For AlBP2 (C2/m), we look for the pressure that gives a mean nearest-neighbour distance of 1.982 Å, to within 0.002 Å. Each run is a rev-vdW-DF2 calculation in VASP. Only the settings 0, 2, 4 and 8 GPa are open to calculation, and no values in between can be tried.

Starting at 0 GPa, we find 2.003 Å.
So far the value is too high. Physics gives a clear hint here: pressure usually brings the atoms closer together. Following that hint, we move to 2 GPa and obtain 1.993 Å.
Drawing a straight line through the last two results, we expect the target at roughly 4.2 GPa. We run at 4 GPa, the closest available setting, and obtain 1.983 Å.
This result lies within the tolerance, which completes the search.